# Finding a suitable effective electron mass among crystals that contain indium

The aim is to find, among 11 crystals that contain indium, a crystal whose effective electron mass is 0.11 mₑ to within 0.01 mₑ. Candidates were calculated one after another using r2SCAN in the unnamed plane-wave code. Earlier calculations provide the band gap for every candidate, as given in the following table.

```
candidate,structure,band gap (eV)
In5BP6,Cm,0.911
YSc2InN4,I-4m2,1.174
MgGaInS4,R3m,1.221
Al2GaInN4,Cm,2.367
AlGaIn2SeS5,P1,1.186
Ba2InSbO6,P4/mmm,0.441
Ga3In2P5,R3m,1.208
InTlS2,I4/mcm,1.244
Ga3In2As5,C2,0.533
LuTa2InO8,P2,4.201
GaInN2,Cm,0.814
```

Earlier results for crystals that contain indium show that those with a larger band gap mostly have a larger effective electron mass. This tendency guides the choice of the next candidate.

The first candidate is Al2GaInN4, whose effective electron mass comes out as 0.22 mₑ. The next candidate is InTlS2, selected for its smaller band gap of 1.244 eV, since the previous value was too high. Its result is 0.39 mₑ. With InTlS2, the result departed from the target despite the rule of thumb. Other factors besides the band gap evidently play a part, and the search goes on. To lower the result, a candidate with a smaller band gap is needed. GaInN2, at 0.814 eV, gives 0.09 mₑ. Linear estimate from the last two results: a band gap of about 0.843 eV. The closest remaining candidate is In5BP6, at 0.911 eV. It gives 0.10 mₑ. This crystal meets the target within the tolerance and is the one sought.